The task was to determine at which biaxial strain in the (001) plane CsSnBrCl2 (P4/mmm) has a volume per atom of 36.71 Å³ to within 0.09 Å³. I answered it with SCAN runs in VASP 6.6.1. I can only run calculations at the following settings: 0, +1, +2 and +3 %.

At +3 %, the first result was 37.92 Å³. So far the result is too high. It is known that stretching a crystal usually gives it more volume. On that basis I continued with +2 %, which gave 37.30 Å³. From a straight line through the last two runs I expected the target near +1.0 %. The run at +1 %, the nearest setting, gave 36.69 Å³. The result lies within the tolerance of the target, so no further runs are needed.